Which of 14 crystals of space group C2/m has a density of 5.8 g/cm³, within 0.2 g/cm³? The density is calculated for one candidate at a time, with PBE in VASP. For all candidates, the mean atomic mass is known in advance:

\begin{tabular}{lr}
\hline
candidate & mean atomic mass (u) \\
\hline
Y9ScIn2N12 & 51.8 \\
Ni2Cu5 & 62.2 \\
MgH4Cl2O2 & 14.6 \\
Al5NiCu4 & 44.8 \\
Ba3Cu2As4 & 93.2 \\
Li2Au3Cl6 & 74.3 \\
WCO & 70.6 \\
Lu6TaNbO14 & 70.3 \\
Y9Sc2InN12 & 48.9 \\
Mn3CoTe4 & 91.8 \\
Zn2BeHg2O5 & 62.1 \\
NaCoO2 & 28.5 \\
LuTiClO3 & 51.0 \\
Li5NbO5 & 18.9 \\
\hline
\end{tabular}

Among crystals of space group C2/m, a higher mean atomic mass has mostly been found together with a higher density in earlier results. The search makes use of this. Starting with Zn2BeHg2O5, the density is found to be 7.9 g/cm³. The result exceeds the target. The next candidate therefore has a lower mean atomic mass: Al5NiCu4 (44.8 u), which gives 5.4 g/cm³. The last two results indicate, by a linear estimate, a mean atomic mass of roughly 47.6 u. Among those left, Y9Sc2InN12 with 48.9 u is nearest, and its result is 5.8 g/cm³. This agrees with the target of 5.8 g/cm³ within the tolerance, which identifies the crystal sought after three runs.